We looked for the biaxial strain in the (001) plane at which Si3Ge2 (C2/m) has a volume per atom of 21.590 Å³, to within 0.060 Å³, using Tersoff in LAMMPS. Runs were only possible at -2.4, -1.2, 0, +1.2 and +2.4 %.

At −2.4 %, the first calculation gave 20.424 Å³. Because stretching a crystal usually gives it more volume and the last result was too low, the next setting followed directly: 0 %. Its run gave 21.018 Å³. Drawing a straight line through the last two results put the target near +2.3 %. The closest setting we could use was +2.4 %. It gave 21.611 Å³. It lay within the tolerance, and the search stopped there.